## Selecting from crystals of four elements by formation energy

Which of 11 crystals of four elements has a formation energy of −0.57 eV/atom, within 0.10 eV/atom? The formation energy is calculated with MACE-MPA-0 in MACE, one candidate at a time.

The mean atomic mass of every candidate is known beforehand:

| candidate | mean atomic mass (u) |
|---|---|
| La3Y3Nb2O14 (C2) | 49.7 |
| CdSiSeC (P3m1) | 57.9 |
| CaSc2Si2O8 (P-3c1) | 24.2 |
| Ti2W3SiC6 (P-62m) | 62.3 |
| Li6AgBiO6 (R-3m) | 32.5 |
| CoNiPd2Si4 (Pm) | 55.4 |
| ZnCu2PbSe4 (I-42m) | 89.4 |
| V4Ni4Si3Ge (Pm) | 49.6 |
| CaNb2PbO6 (P4/mmm) | 52.9 |
| ScNbPb2O6 (Pmm2) | 64.8 |
| RbLuTi2O6 (Amm2) | 45.2 |

Earlier results for crystals of four elements show that those with a higher mean atomic mass mostly have a higher formation energy. This guides the choice of the next candidate.

1. First comes CdSiSeC, with a formation energy of 0.46 eV/atom.
2. That is too high, so the next candidate has a lower mean atomic mass: RbLuTi2O6, with 45.2 u. It gives −3.08 eV/atom.
3. A linear estimate through the last two points gives a mean atomic mass of about 54.2 u. The nearest candidate still untried is CoNiPd2Si4, at 55.4 u, and it gives −0.51 eV/atom.

This crystal meets the target, which ends the search after three runs.